**Strain along [0001] under uniaxial stress as a handle on the mean nearest-neighbour distance of MnFeSb2O6 (R3)**

The goal is to find the strain along [0001] under uniaxial stress at which the mean nearest-neighbour distance for MnFeSb2O6 (R3) comes to 1.957 Å, within 0.001 Å. I ran PBEsol calculations in VASP at several settings. Runs are limited to 0, +1, +2 and +3 %, and no other settings are available.

The first setting tried is +2 %, which gives 1.952 Å.
That falls short of the target. To find the direction, the second run is at 0 %, giving 1.957 Å.
Good enough, as it's inside the tolerance, and the search ends there.